### Matching a set density among crystals that contain carbon

Target: a density of 11.6 g/cm³, within 0.5 g/cm³, among 13 crystals that contain carbon. Candidates are run one by one with PBEsol+D4 in VASP 6.6.1. The mean atomic mass of each candidate is already known:

| candidate | mean atomic mass (u) |
|---|---|
| CO2 (I-42d) | 15 |
| WC (Cmmm) | 98 |
| VWC2 (R-3m) | 65 |
| HfC (rock salt) | 95 |
| TiC (rock salt) | 30 |
| WC (WC type) | 98 |
| CS2 (Cmce) | 25 |
| ZrC (rock salt) | 52 |
| SiC (wurtzite) | 20 |
| Sc2C (antifluorite) | 34 |
| MgAl2C2 (P-3m1) | 20 |
| SiC (P6_3mc) | 20 |
| WC (rock salt) | 98 |

Among crystals that contain carbon, a higher mean atomic mass has mostly gone with a higher density in earlier results, and the choice follows this.

The first candidate is WC (rock salt). Its density comes out at 16.0 g/cm³. Above the target. A lower mean atomic mass is tried with VWC2 (65 u), which gives 11.4 g/cm³. With this result the search is complete: this crystal meets 11.6 g/cm³.